We search 10 crystals that contain niobium for one whose formation energy equals -0.62 eV/atom within 0.10 eV/atom. Each candidate requires a calculation with MACE-MPA-0, carried out in MACE. Values of the mean nearest-neighbour distance from earlier calculations are available for all candidates and are listed below.

```
candidate   structure  mean nearest-neighbour distance (Å)
NbRuPb2O6      P4/mcc                               2.1522
TaNbSi           P3m1                               2.5604
LiNbO3           Cmcm                               1.9260
TaNb2AlCo8        R3m                               2.4828
Hf2NbN3        I4/mmm                               2.2256
MgNb2Pb3O9      P-3m1                               2.1452
TiNb3Ru8        P-4m2                               2.6821
Nb2O5            Cmmm                               1.9619
Y2TaNbO8        P-4m2                               2.0385
CsLiNb2O6         R3m                               2.0122
```

In earlier results for crystals that contain niobium, the mean nearest-neighbour distance and the formation energy mostly rise together: a larger mean nearest-neighbour distance goes with a higher formation energy. This is used to select the next candidate.

We begin with Hf2NbN3, which gives -1.55 eV/atom.

This is too low, so a crystal with a larger mean nearest-neighbour distance is chosen next: TaNbSi, with a mean nearest-neighbour distance of 2.5604 Å. It gives -0.02 eV/atom.

A straight line through the last two results puts the target at a mean nearest-neighbour distance of about 2.4291 Å. Of the remaining candidates, TaNb2AlCo8 comes nearest (2.4828 Å), and it gives -0.21 eV/atom.

The rule guiding the search and the values computed so far both point to a mean nearest-neighbour distance from 2.2256 Å to 2.4828 Å. Every candidate not yet tried lies outside this interval. The search therefore ends after three runs, with TaNb2AlCo8 closest at -0.21 eV/atom.